This entry seeks a crystal with an ionisation energy of 5.751 eV, within 0.030 eV, among 9 films that contain tellurium. Each candidate is calculated in turn with LDA, using Quantum ESPRESSO 7.5. The calculations start from structures relaxed beforehand with r2SCAN. Earlier calculations give the band gap of every candidate, as set out in the following table.

```
candidate        crystal structure    film  band gap (eV)
HgCdTe2(11-20)                P3m1   6.9 Å          1.281
Cd2TeS(11-20)                  R3m   8.7 Å          1.263
PbTe(001)                rock salt  19.3 Å          0.950
MgTe2(110)                    Pa-3  12.4 Å          0.886
GeSnTeSe(11-20)                R3m  10.5 Å          0.543
Ge2TeSe(010)                    Cm  12.1 Å          0.674
Cd2TeSe(11-20)                P3m1   8.9 Å          1.350
GaHgSbTe(11-20)                R3m   8.9 Å          0.689
ZnHgTeSe(11-20)                R3m   6.5 Å          0.873
```

Earlier results for films that contain tellurium show that those with a larger band gap mostly have a higher ionisation energy. This guides the choice of candidate.

The first candidate is ZnHgTeSe(11-20), with an ionisation energy of 5.525 eV.

The result falls short of the target. The next candidate is therefore PbTe(001), whose band gap is larger at 0.950 eV, and it yields 4.926 eV.

Against expectation, the result for PbTe(001) is further off, and the band gap alone cannot be relied upon. With the result below the target, Cd2TeSe(11-20) follows, having a band gap of 1.350 eV, which is larger. Its result is 5.777 eV.

With the target of 5.751 eV met within the tolerance, the search ends here, after three runs, with this crystal.